**The minimum direct gap of crystals that contain oxygen and the choice of a candidate**

Among 13 crystals that contain oxygen, one with a minimum direct gap of 5.5 eV to within 0.2 eV is sought. Each candidate in turn is calculated with PBEsol in GPAW 26.7.0. The table below lists the mean nearest-neighbour distance of each candidate, taken from calculations made earlier.

| candidate | mean nearest-neighbour distance (Å) |
|---|---|
| MgZnCd2O4 (Cm) | 2.0180 |
| Zn2SiO4 (spinel) | 1.7959 |
| Na3BiO4 (Cmmm) | 2.2183 |
| LuPO4 (P6_222) | 1.6656 |
| HfSi3O8 (R3m) | 1.6476 |
| Zr2SiGeO8 (Pm) | 1.9050 |
| NaLiNb2O6 (R3) | 1.9463 |
| MgCO3 (R-3c) | 1.4525 |
| SrMg2O3 (Immm) | 2.1254 |
| HfSi2CO8 (P3) | 1.5496 |
| Sn2Bi2O7 (Fd-3m) | 2.1307 |
| BaSrSb2O6 (Cm) | 2.1485 |
| SrTi2SnO6 (P4mm) | 2.0128 |

Previous results for crystals that contain oxygen show mean nearest-neighbour distance and minimum direct gap mostly moving in opposite directions, those with a larger mean nearest-neighbour distance having a smaller minimum direct gap. This guides the selection.

The search starts with Sn2Bi2O7, which gives 2.9 eV.

Too low a result calls for a smaller mean nearest-neighbour distance. The choice falls on Zn2SiO4, whose mean nearest-neighbour distance is 1.7959 Å, and it gives 2.5 eV.

With Zn2SiO4, the value moved away from the target instead of toward it. Evidently the mean nearest-neighbour distance is not the only factor, and the search goes on. To raise the value, a crystal with a smaller mean nearest-neighbour distance is needed. MgCO3, with 1.4525 Å, gives 5.6 eV.

It is thus the crystal that was looked for.